## Finding the shear strain between [001] and [110] at which CoNi3Si8 (Pm-3m) attains a chosen mean nearest-neighbour distance

This section concerns the shear strain between [001] and [110] needed for the mean nearest-neighbour distance of CoNi3Si8 (Pm-3m) to reach 2.329 Å, within a tolerance of 0.001 Å. I ran PBE calculations in VASP 6.6.1 at successive settings. Calculations can be carried out only at the following settings: 0, +2.25, +4.5 and +6.75 %.

The first run, at +4.5 %, gave 2.316 Å. With the result below the target and no direction yet known, I tried +6.75 % next, which gave 2.303 Å. A linear estimate from the last two runs places the target near +2.2 %. I therefore ran at +2.25 %, the closest setting available, and obtained 2.325 Å. The last step moved in the right direction but not far enough, so I went on to 0 %, which gave 2.329 Å. The result agrees with the target within the tolerance, and the search was complete after four runs.